At which share of V replaced by W does the density of states near the Fermi level of VIr (Cmmm) come to 0.562 states/eV per atom, within 0.020 states/eV per atom? I tried to answer this with HSE06 calculations in the unnamed code. The settings available to me were limited to 0, 25, 50, 75 and 100 %.

I began with 50 %, which gives 0.409 states/eV per atom. Too low, but a single run does not show which way the value moves. A second run at 75 % gives 0.469 states/eV per atom. Still not there, although the trend is right. A step further, to 100 %, gives 0.552 states/eV per atom. This is within the tolerance, so the search is over.